Tuning the mean nearest-neighbour distance of HfO2 (Pnma) by pressure

This search concerned the pressure needed for HfO2 (Pnma) to reach a mean nearest-neighbour distance of 2.1186 Å, within 0.0005 Å. The mean nearest-neighbour distance was calculated with PET-OMAD-S, using UPET 0.3.1. Only the settings 0, 1.5, 3 and 4.5 GPa were available for the runs.

The first value obtained, at 0 GPa, was 2.1279 Å. Because pressure usually brings the atoms closer together, and the value obtained so far was too high, the appropriate next setting was 3 GPa. It gave 2.1218 Å. A linear estimate from the last two runs put the target at about 4.6 GPa, so the next run was made at the nearest available setting, 4.5 GPa. It gave 2.1188 Å. Since this fell within the tolerance, the search stopped after three runs.